Among 10 point defects in crystals that contain aluminium, the aim was a change in volume per atom of -0.70 % to within 0.09 %. Each candidate was calculated in turn with PBE in GPAW 26.7.0. The table below lists the distance to the site's neighbours of each candidate from earlier calculations.

\begin{tabular}{lrrr}
\hline
candidate & crystal structure & defect & mean distance to neighbours (Å) \\
\hline
Al2InAsP2 & Cm & 12.5\% Se & 2.65 \\
GaAlAs2 & Pmn2\_1 & Zn-doped, cell of 32 atoms & 2.47 \\
Al3AsP2 & Cm & 25\% S & 2.44 \\
Al10WMo & P312 & 10\% Pb & 2.92 \\
AlGa & R-3m & In-doped, cell of 32 atoms & 3.01 \\
Al2InN3 & Cm & Ge-doped, cell of 36 atoms & 1.93 \\
Al3Ga3SbAs5 & P3m1 & 16.7\% Si & 2.45 \\
Al2GaIn2As5 & R3m & Si-doped, cell of 30 atoms & 2.52 \\
Al & fcc & 1.85\% Pb & 2.99 \\
Al2CS & R3m & Br-doped, cell of 28 atoms & 2.62 \\
\hline
\end{tabular}

Earlier results for point defects in crystals that contain aluminium showed that those with a larger distance to the site's neighbours mostly had a larger change in volume per atom, and this guided the choice.

The search began with Br-doped Al2CS, at 1.50 %.

This was too high, so the next candidate had a smaller distance to the site's neighbours: Al3AsP2 with 25% S, at 2.44 Å. It gave -0.74 %.

This crystal was the one sought, which ended the search.